Calculations with MACE-MPA-0 in MACE 0.3.16 were used to find the strain along [0001] under uniaxial stress that brings the mean nearest-neighbour distance of Lu4Ag2AuIr (R-3m) to 2.899 Å within 0.004 Å. Within this data set, the setting takes the values -3.6, -2.4, -1.2 and 0 % only.

Starting at 0 %, the calculation gives 2.953 Å.

The value obtained so far is too high, and stretching a crystal usually moves its atoms apart. The search therefore moved to -2.4 %, where the result is 2.902 Å.

This value lies within the tolerance of the target, and the search stops here.